Among 14 crystals of space group P4/mmm that contain oxygen, we look for one with an elastic constant C12 of 106 GPa, within 5 GPa. Each candidate is calculated in turn with PET-OMat-S in UPET.

Previous calculations supply the following values of volume per atom:

```
candidate   volume per atom (Å³)
MoSeO2                    18.293
SrCoCO2                   12.025
Ba2MnCoO5                 14.507
WSO6                      12.583
WSeO6                     13.551
Sr2CrCuO4                 13.996
ReTcO6                    13.396
K3Bi2SbO9                 14.977
K2ZrMoO6                  13.623
WTeO6                     14.158
SrRuNO2                   12.426
CrW2O9                    14.038
La3MnAl2O9                11.444
La2NiSiO6                 11.271
```

Among crystals of space group P4/mmm that contain oxygen, a larger volume per atom has mostly gone with a lower elastic constant C12 in earlier results, and the search uses this.

The calculation for WSO6, the first candidate, gives 25 GPa. Too low. The next candidate should have a smaller volume per atom, so we take La3MnAl2O9 (11.444 Å³). Its result is 117 GPa. To lower the result, we choose SrCoCO2, whose volume per atom of 12.025 Å³ is larger. The calculation gives 109 GPa. That settles the search: this crystal is the one wanted.